The aim is to determine the biaxial strain in the (010) plane for which ScNb2AlO8 (C222) attains a mean nearest-neighbour distance of 1.987 Å, within a tolerance of 0.002 Å. The calculations are carried out in VASP 6.6.1 with r2SCAN. Calculations are available only at the following settings: 0, +1.2, +2.4 and +3.6 %.

The search begins at +2.4 %, where the result is 1.979 Å. So far the result is too low. It is known that stretching a crystal usually moves its atoms apart. The search therefore moves to +3.6 %, which yields 1.986 Å. The deviation from the target is within the tolerance, and the search stops here.